Among 10 crystals that contain tellurium, we seek one with a minimum direct gap of 4.18 eV (within 0.08 eV). Candidates are calculated singly, with r2SCAN+D3(BJ) in GPAW 26.7.0, until one meets this. The calculations use structures that had previously been relaxed with r2SCAN. The mean atomic mass is already known for every candidate and is listed in the table below.

\begin{tabular}{lrr}
\hline
candidate & structure & mean atomic mass (u) \\
\hline
Ga2Te3 & Imm2 & 104 \\
SrGeTeO6 & P312 & 43 \\
Zn3HgTe4 & P3m1 & 113 \\
InCu2BTe4 & I-4 & 95 \\
NaMg2AlTe4 & I-42m & 76 \\
Ga2Te5 & I4/m & 111 \\
Zn2Cd4Te5Se & Pmm2 & 108 \\
Cd4Te2SeS & P3m1 & 102 \\
ZnTe & wurtzite & 96 \\
Mg2AlAuTe4 & I-42m & 98 \\
\hline
\end{tabular}

Earlier results for crystals that contain tellurium show that those with a higher mean atomic mass mostly have a smaller minimum direct gap. This guides the choice of the next candidate.

We start with Mg2AlAuTe4. Its minimum direct gap is 1.68 eV. The result is below the target. We therefore move to a lower mean atomic mass and take SrGeTeO6 (43 u), which gives 4.21 eV. This crystal is therefore the one we were looking for, and no further candidates need checking.